### Density of Ga3InN4 (P3m1) as a function of strain along [0001] under uniaxial stress

The density of Ga3InN4 (P3m1) was to be brought to 6.214 g/cm³, within 0.004 g/cm³, by choice of the strain along [0001] under uniaxial stress. The runs used PBE in VASP. Only the settings -2.4, -1.6, -0.8 and 0 % were available for the runs.

The run at 0 % came first and gave 6.158 g/cm³. The result up to this point was too low, and stretching a crystal usually lowers its density. The search therefore went on with -1.6 %, which gave 6.213 g/cm³. This was close enough to 6.214 g/cm³, and the search was closed after two runs.